Target: a formation energy of -2.75 eV/atom, within 0.10 eV/atom, among 12 crystals of four elements. Candidates are computed in turn with PBE in SIESTA. From earlier calculations, the candidates have the following volumes per atom:

```json
[
  {"candidate": "NiPt3Si2Ge2", "structure": "Pm", "volume per atom (Å³)": 15.480},
  {"candidate": "Al3GaSb3P", "structure": "Cm", "volume per atom (Å³)": 27.924},
  {"candidate": "LaScPbO4", "structure": "I4mm", "volume per atom (Å³)": 15.211},
  {"candidate": "ZnAg2SiS4", "structure": "I-42m", "volume per atom (Å³)": 21.719},
  {"candidate": "CsTi2InO6", "structure": "P4/mmm", "volume per atom (Å³)": 12.509},
  {"candidate": "KLiTa2O6", "structure": "R3m", "volume per atom (Å³)": 12.833},
  {"candidate": "BaNiPdAs2", "structure": "P2/m", "volume per atom (Å³)": 21.439},
  {"candidate": "BaSrCu2O4", "structure": "Amm2", "volume per atom (Å³)": 15.904},
  {"candidate": "AlGa5InSb7", "structure": "R3m", "volume per atom (Å³)": 31.317},
  {"candidate": "Pd2Te2SeS", "structure": "Pm", "volume per atom (Å³)": 22.075},
  {"candidate": "Sr2MgReSe6", "structure": "Fm-3m", "volume per atom (Å³)": 26.078},
  {"candidate": "Cs2CdPbCl6", "structure": "P4/mmm", "volume per atom (Å³)": 33.932}
]
```

Since a larger volume per atom has mostly meant a higher formation energy for crystals of four elements in earlier results, the next candidate is picked by its volume per atom.

NiPt3Si2Ge2 comes first. Its formation energy is -0.49 eV/atom.

The result is too high. Next comes KLiTa2O6, whose volume per atom is smaller (12.833 Å³). It gives -2.78 eV/atom.

KLiTa2O6 gives -2.78 eV/atom and meets the target, after two runs.